Our goal is to find, among 10 crystals that contain titanium, a crystal with a formation energy of -2.655 eV/atom, to within 0.090 eV/atom. The formation energy is calculated with PBE in VASP 6.6.1, one candidate at a time. Here is the mean nearest-neighbour distance for each candidate, known from earlier calculations:

| candidate | structure | mean nearest-neighbour distance (Å) |
|---|---|---|
| TiTa3B4 | Pm-3m | 2.2911 |
| BaHfTiSnO6 | F-43m | 2.1782 |
| TiTaAlMo | F-43m | 2.7761 |
| PbTiO3 | P4mm | 1.9930 |
| LuTiSO2 | P4/mmm | 2.1843 |
| TiPbTeO2 | P4/mmm | 2.3780 |
| LaTi2CuO6 | P4/mmm | 2.0914 |
| ZrTiN | Pmn2_1 | 2.1520 |
| Ti2MnRu | P4/mmm | 2.6123 |
| TiVO4 | P2_1/m | 1.7979 |

We can use a trend from earlier results: among crystals that contain titanium, the mean nearest-neighbour distance and the formation energy mostly rise together. So when the formation energy should be higher, we pick a candidate whose mean nearest-neighbour distance is larger.

Starting with TiTaAlMo, the formation energy is -0.223 eV/atom. Too high. LaTi2CuO6, whose mean nearest-neighbour distance is 2.0914 Å, is smaller in mean nearest-neighbour distance and gives -2.659 eV/atom. That settles it: this is the crystal we were looking for, found after two runs.